Our question is simple to state: what strain along [11-20] under uniaxial stress brings the volume per atom of Cu2AsBr (P3m1) to 19.54 Å³, to within 0.01 Å³? Calculations with PBEsol in VASP will tell us. Runs are available at -3, -1.5, 0, +1.5 and +3 % and at no other settings.

A first calculation at 0 % yields 19.67 Å³.

Our current value is too high. Because stretching a crystal usually gives it more volume, the next run uses -3 %, and the result is 19.54 Å³. This is within the tolerance of the target, so the search ends here after two runs.